**Searching among crystals that contain aluminium for a target Young's modulus**

The aim is to find which of 12 crystals that contain aluminium has a Young's modulus of 50.52 GPa within 7.00 GPa. Calculations with MACE-MPA-0 in MACE treat the candidates one after the other.

The following table collects the volume per atom of each candidate as obtained in earlier calculations.

```
candidate    structure  volume per atom (Å³)
AlIn3Sb3N         P3m1                 29.24
Al2Ga4P3N3          Cm                 15.60
La2MnAl8        P4/mmm                 20.27
AlIn5WO12           P1                 12.33
AlGa2In3Sb6       P3m1                 32.91
AlInSe2         P4/mmm                 23.45
GaAlN2            P3m1                 11.20
Al2GaInSb4          Pm                 31.35
Al3B3SbP2N3       P31m                 12.75
AlGaPN             R3m                 15.89
NbAl5Ir2        I4/mmm                 15.03
AlGa2BAs4           Cm                 21.14
```

The choice of candidates follows a trend seen in earlier results for crystals that contain aluminium. In these, a larger volume per atom usually comes with a lower Young's modulus. For GaAlN2, the first candidate, the calculation gives 261.84 GPa. A larger volume per atom should lower the result, so we calculate AlGa2In3Sb6, with 32.91 Å³, and find 53.76 GPa. The crystal thus meets the target of 50.52 GPa, and no further candidate is needed.